## Setting shear strain between [1-100] and [11-20] to reach a chosen band gap in B4PN3 (R-3m)

This brief records a search for the shear strain between [1-100] and [11-20] that brings the band gap of B4PN3 (R-3m) to 4.340 eV, to within 0.010 eV, using GLLB-SC as implemented in GPAW. Prior to these calculations, all structures were relaxed using r2SCAN+D3(BJ). Calculations are available only at the following settings: 0, +1.5, +3 and +4.5 %.

A first calculation is made at 0 %, with the result 4.500 eV. An extreme setting was used for the first run, and the resulting value exceeded the target. The remaining settings all lie on one side of it. Of these, +1.5 % came next and gave 4.424 eV.

A linear estimate from the last two results places the target near +3.2 %. At +3 %, the closest setting available, the value is 4.342 eV. This lies within the tolerance, and the search ends here.